For Y2O3 (Ia-3), the aim is a band gap of 6.08 eV within 0.01 eV. The pressure is varied, and each setting is calculated with HSE06@PBE in GPAW 26.7.0. The crystal structures used here had been relaxed beforehand with PBEsol. The calculations are restricted to the following settings: 0, 4, 8 and 12 GPa.

The first run, at 0 GPa, gives 5.79 eV.

With the first run at the extreme setting and its value too low, there is no room to move outward. The search proceeds with 8 GPa and obtains 5.99 eV.

A straight line through the last two runs reaches the target at about 11.6 GPa. The nearest available setting is 12 GPa, which gives 6.08 eV.

This is within the tolerance of the target, so the search ends here.